A search was made among 10 films that contain magnesium for an ionisation energy of 6.357 eV, within 0.090 eV, with each candidate calculated in turn using r2SCAN in VASP 6.6.1. Before these calculations, the structures were relaxed with PBEsol. Earlier calculations had already provided the band gap for each candidate, as shown below.

```json
[
  {"candidate": "Y2MgC2(11-20)", "crystal structure": "P-6m2", "film": "7.5 Å", "band gap (eV)": 0.20},
  {"candidate": "MgSiAs2(110)", "crystal structure": "I-42d", "film": "4.2 Å", "band gap (eV)": 1.35},
  {"candidate": "MgGeAs2(110)", "crystal structure": "I-42d", "film": "6.3 Å", "band gap (eV)": 0.61},
  {"candidate": "Mg5Zn5Te4Se6(11-20)", "crystal structure": "–", "film": "10 Å, Te at the surface", "band gap (eV)": 2.81},
  {"candidate": "MgO(110)", "crystal structure": "rock salt", "film": "11.9 Å", "band gap (eV)": 2.67},
  {"candidate": "MgS(10-10)", "crystal structure": "P6_3mc", "film": "10.4 Å", "band gap (eV)": 3.06},
  {"candidate": "MgSnO2(010)", "crystal structure": "P2_1/m", "film": "7.0 Å", "band gap (eV)": 2.05},
  {"candidate": "Mg2HgSi3N6(110)", "crystal structure": "–", "film": "10 Å, Hg at the surface", "band gap (eV)": 2.49},
  {"candidate": "NaMgF3(100)", "crystal structure": "Pnma", "film": "11.0 Å", "band gap (eV)": 6.81},
  {"candidate": "CaMg2Bi2(0001)", "crystal structure": "P-3m1", "film": "7.6 Å", "band gap (eV)": 1.25}
]
```

Earlier results for films that contain magnesium showed that those with a larger band gap mostly had a higher ionisation energy, and this guided the choice of candidates.

Mg2HgSi3N6(110) was calculated first, and its ionisation energy was found to be 5.793 eV.

To raise the result, a candidate with a larger band gap was selected, namely MgS(10-10) (3.06 eV). It gave 6.332 eV.

This crystal matched the target of 6.357 eV, and the search ended after two runs.